### Screening crystals of space group I-4 for a target formation energy

The goal is a crystal with a formation energy of -3.577 eV/atom, within 0.100 eV/atom, from a pool of 11 crystals of space group I-4. Calculations with r2SCAN, run in the unnamed code, check the candidates one by one.

Earlier calculations supply one number per candidate, the volume per atom:

| candidate | volume per atom (Å³) |
|---|---|
| CdCuGe2P4 | 20.5 |
| LuYV2O8 | 11.6 |
| Mg2SiGeP4 | 21.4 |
| Mg2SiGeN4 | 11.1 |
| MgAg2GeSe4 | 25.8 |
| CaMgAlAgS4 | 23.8 |
| ZrHf2TiO8 | 11.0 |
| Al2CuAuS4 | 19.6 |
| YV2InO8 | 11.4 |
| CaAlGaSe4 | 26.9 |
| Mg2SiGeAs4 | 24.0 |

The search is guided by earlier results for crystals of space group I-4, in which a larger volume per atom usually came with a higher formation energy.

First up is LuYV2O8, which gives -3.254 eV/atom. The value is above the target, so the next choice is ZrHf2TiO8, with a smaller volume per atom of 11.0 Å³, and it gives -3.640 eV/atom. That matches the target of -3.577 eV/atom within the tolerance, so the search ends with this crystal.